**How share of B replaced by Si controls the lattice parameter a of AlBAs2 (P-4m2)**

We look for the share of B replaced by Si that gives AlBAs2 (P-4m2) a lattice parameter a of 3.6762 Å, to within 0.0050 Å. Each run is an r2SCAN+rVV10 calculation in the unnamed plane-wave code. Each run must use one of the listed settings. These are 0, 6.25, 12.5 and 25 %.

At 12.5 %, the first run gives 3.6923 Å. That is too high. One run does not show which way to go. So a second run follows at 0 %. It gives 3.6488 Å. Draw a straight line through the last two results. It hits the target at about 7.9 %. We run the nearest setting, 6.25 %, and get 3.6776 Å. The result matches 3.6762 Å within the tolerance. We stop here.